For MoSeS (C2/m), the effective hole mass is to be brought to 0.93 mₑ, within 0.01 mₑ, by choice of biaxial strain in the (100) plane. Each run is a calculation with r2SCAN+rVV10 in VASP. Before these calculations, the structures were relaxed with r2SCAN+D3(BJ). Admissible settings: -2, -1, 0, +1 and +2 %. No intermediate values can be computed.

First run: 0 %, result 0.83 mₑ. Since the value is below the target and one run gives no direction, the next run is at +1 %. The result is 0.78 mₑ. A line through the last two points meets the target at about -2.0 %. The run at -2 %, the nearest setting, yields 0.96 mₑ. The target lies between the results at -2 % and 0 %, so the next run is at -1 %, between the two. It gives 0.89 mₑ. Result: no setting is within the tolerance. The target 0.93 mₑ is bracketed by the neighbours -2 % and -1 %, but both miss it. Closest: -2 %, with 0.96 mₑ. Linear estimate for the target: about -1.6 %.